# Finding the biaxial strain in the (001) plane that gives ZrTiV2Co4Si4 (Pm) a target in-plane stress

The aim is to find the biaxial strain in the (001) plane at which ZrTiV2Co4Si4 (Pm) has an in-plane stress of -6.69 GPa (tolerance 0.70 GPa). Calculations were run with PBE in the unnamed code. The available settings are limited to -2, -1, +1 and +2 %.

A first calculation at -1 % returns -3.44 GPa.

It is known that more stretching needs more tensile stress. As the value at this point was too high, -2 % was chosen next and returned -7.09 GPa.

This meets the target within the tolerance, and the search finished after two runs.

An interpolation between the calculated points places exactly -6.69 GPa at about -1.89 %.